Search over the strain along [010] under uniaxial stress for CdP2 (Pna2_1), target volume per atom 22.84 Å³, tolerance 0.01 Å³. Method PET-OMat-S+D3(BJ), program UPET. Runs can be set up at -1.5, -1, -0.5 and 0 %. Intermediate settings are not possible.

The first calculation, at −0.5 %, yields 22.93 Å³. Current value: too high. Since stretching a crystal usually gives it more volume, the next setting is −1 %. Result: 22.88 Å³. The last two runs, joined by a straight line, put the target near −1.40 %. At −1.5 %, the nearest setting, the result is 22.84 Å³. That meets the target 22.84 Å³ within tolerance. Search stopped after three runs.